Calculations with PBE in VASP were used to locate the biaxial strain in its plane at which the band gap of BiSbSe3 (single layer) came to 0.478 eV, within 0.020 eV. Only the settings -2, -1, 0, +1 and +2 % were available for the calculations.

The first run, at 0 %, gave 0.641 eV.

The first value was too high. To find the direction of change, a run at -1 % was added, yielding 0.748 eV.

Reversing the direction of the last step, a run at +1 % gave 0.565 eV.

A linear estimate from the last two runs placed the target near +2.0 %. The run at +2 %, the closest available setting, yielded 0.482 eV.

This value fell within the tolerance, so the search was concluded after four runs.